This section records a search for the biaxial strain in the (0001) plane at which the minimum direct gap of Ba3SrNb2O9 (P6_3/mmc) equals 3.525 eV to within 0.005 eV. All runs used PBE in Quantum ESPRESSO. I can only run the calculation at the following settings: -2.25, -1.5, -0.75 and 0 %.

A first calculation at 0 % gives 3.423 eV. The first run was at an extreme setting and gave a value that was too low. Only settings on one side of it remain, so I continued with -1.5 %, which gives 3.494 eV. Taking the last two runs and joining them by a straight line gives about -2.15 % for the target. Running -2.25 %, the closest available, gives 3.522 eV. With this result the search is finished, after three runs in total.